# Crystals of four elements screened for formation energy

Among 16 crystals of four elements, the target is a formation energy of −0.941 eV/atom to within 0.100 eV/atom. Calculations use MACE-MPA-0+D3(BJ) in MACE 0.3.16 and treat one candidate at a time.

The table below lists the volume per atom of every candidate, taken from earlier calculations.

```
candidate    structure  volume per atom (Å³)
MgGa2SiO6        P-6m2                 10.27
ZrHf2SnS8         P2/m                 22.00
Li2LaAlO4         C2/m                 12.33
BaSr2Zr3O9      P4/mmm                 14.75
SrTi2PbO6        Fm-3m                 12.18
Ga4SbAs2P         P3m1                 23.66
LaBiSe2O        P4/nmm                 24.04
ScAl2GaN4         P4mm                  9.54
Sb2SeSI2        Pmc2_1                 30.96
Y2ScInN4           R3m                 13.20
Hf2SiGeO8        I-4m2                 11.28
K2ZnH2Br2       P4/mmm                 22.52
LiTa2AgO6         Cmmm                 11.96
Ga2In2Se3S        P3m1                 26.73
AlGaIn8Sb10         Cm                 33.44
Mg2Cd4SeS5        P3m1                 24.85
```

Within crystals of four elements, earlier results link a larger volume per atom to a higher formation energy in most cases. Candidates are chosen with this in mind.

1. For BaSr2Zr3O9, the first candidate, the formation energy comes out at −3.444 eV/atom.
2. Too low. Next is AlGaIn8Sb10, whose volume per atom is larger at 33.44 Å³. Result: −0.050 eV/atom.
3. A straight line through the last two results puts the target at a volume per atom of about 28.53 Å³. Of the remaining crystals, Ga2In2Se3S comes nearest (26.73 Å³) and gives −0.548 eV/atom.
4. The last two results, on a straight line, place the target near a volume per atom of 21.43 Å³. We take ZrHf2SnS8, the closest of the rest at 22.00 Å³, and obtain −1.371 eV/atom.
5. From a straight line through the last two points, the target lies at a volume per atom of about 24.47 Å³, so Mg2Cd4SeS5, the nearest remaining candidate at 24.85 Å³, is next and gives −0.926 eV/atom.

This crystal fits the requirement within the tolerance, which completes the search after five runs.